### Search over pressure for a set lattice parameter c in AlCoCu (Imma)

Runs with MACE-MPA-0 in MACE are used to pin down the pressure at which the lattice parameter c of AlCoCu (Imma) equals 6.712 Å, to within 0.010 Å. Runs can only be done at 0, 4, 8 and 12 GPa. Nothing in between is available.

At 8 GPa the calculation returns 6.744 Å. Current result too high. Physically, pressure usually shortens the lattice parameters. That points towards 12 GPa, which returns 6.691 Å. Search ends without a match. The target of 6.712 Å falls between the results for 8 GPa and 12 GPa, adjacent settings, and both miss by more than the tolerance. Best available: 12 GPa, giving 6.691 Å. Linear interpolation puts the target at roughly 10.4 GPa.